A wanted longitudinal speed of sound among crystals that contain calcium

I look for a longitudinal speed of sound of 4.057 km/s, within 0.090 km/s, among 9 crystals that contain calcium. Each candidate is calculated separately with SevenNet-0 in SevenNet 0.13.0.

Earlier calculations give the mean nearest-neighbour distance of each candidate:

| candidate | structure | mean nearest-neighbour distance (Å) |
|---|---|---|
| CaZr2PbO6 | Amm2 | 2.128 |
| Ca2FeMoSi2 | P-4m2 | 2.621 |
| Ca2LuRuO6 | C2/m | 2.074 |
| CaSnO3 | R-3 | 2.130 |
| Ca8BiSb3O2 | Amm2 | 2.704 |
| Ca2NbSnO6 | P4/mmm | 2.200 |
| CaCuAuSn2 | P-1 | 2.758 |
| Ba3CaMg2B3O9F3 | R3 | 1.777 |
| SrCaPt3O8 | R3m | 2.103 |

I rely on a trend seen in earlier results for crystals that contain calcium: a larger mean nearest-neighbour distance usually means a lower longitudinal speed of sound. CaSnO3 comes first. It gives 6.211 km/s. Too high. Moving to a larger mean nearest-neighbour distance, the next choice is CaCuAuSn2 (2.758 Å), which yields 2.994 km/s. A straight line through the last two results puts the target at a mean nearest-neighbour distance of about 2.550 Å. Of those left, Ca2FeMoSi2 comes nearest, at 2.621 Å. It gives 4.522 km/s. Linear estimate: the target lies near a mean nearest-neighbour distance of 2.663 Å. The closest remaining candidate is Ca8BiSb3O2 (2.704 Å), which gives 4.209 km/s. I made four runs in total and found nothing. Judging by those results and the search rule, the wanted mean nearest-neighbour distance lies between 2.704 Å and 2.758 Å. I have no untried candidate there. The closest I got was 4.209 km/s, for Ca8BiSb3O2.